## Which thickness of a film with (111) faces brings Li2Te (antifluorite) to the desired minimum direct gap

The task was to determine the thickness of a film with (111) faces that brings the minimum direct gap of Li2Te (antifluorite) to 3.069 eV within 0.004 eV. I used PBEsol in ABINIT for this. Only the settings 3.7, 7.4, 11.2 and 14.9 Å can be run, and no values in between.

The first run, at 14.9 Å, gave 3.057 eV. 7.4 Å was tried next, because the first run, made at the end of the range of settings, gave a value that was too low and left candidates on one side only. It gave 3.131 eV. The target therefore lies between the results at 7.4 Å and 14.9 Å, so the next run was at 11.2 Å, between the two. It gave 3.069 eV. As this is within the tolerance, no further runs were needed. The search took three runs in total.

I have collected all of these runs in the following table, in chronological order.

| thickness (Å) | minimum direct gap (eV) |
|---|---|
| 14.9 | 3.057 |
| 7.4 | 3.131 |
| 11.2 | 3.069 |